# Choosing the biaxial strain in the (0001) plane that gives V4AlC3 (P6_3/mmc) a target density

Using GPAW and PBE, we search for the biaxial strain in the (0001) plane at which V4AlC3 (P6_3/mmc) reaches a density of 5.13 g/cm³ within 0.02 g/cm³. Calculations are available only at the following settings: 0, +1.5, +3 and +4.5 %.

We begin at 0 % and obtain 5.24 g/cm³. Recall that stretching a crystal usually lowers its density. The value so far being too high, the next run takes +3 %, and the result is 5.03 g/cm³.

Next, a straight line through the two latest points suggests about +1.6 %. The nearest available choice, +1.5 %, yields 5.13 g/cm³. With this result inside the tolerance, the search ends after three runs.